At which strain along [001] under uniaxial stress does the volume per atom of LiMgAs (half-Heusler) reach 19.319 Å³, within 0.010 Å³? Calculations with PBE+D2 in Quantum ESPRESSO 7.5 are used to answer this. Calculations are available at -0.75, 0, +0.75 and +1.5 % and at no other settings.

A first calculation is made at 0 % and returns 19.174 Å³. It is known that stretching a crystal usually gives it more volume. Given a value that is too low, the search turns to +0.75 %, where the result is 19.246 Å³. The linear estimate from the last two runs is about +1.51 %, and the nearest available setting, +1.5 %, yields 19.318 Å³. The target of 19.319 Å³ is thereby met within the tolerance, after three runs in all.

All runs described above are collected in the following table, in the order in which they were carried out.

| strain (%) | volume per atom (Å³) |
|---|---|
| 0 | 19.174 |
| 0.75 | 19.246 |
| 1.5 | 19.318 |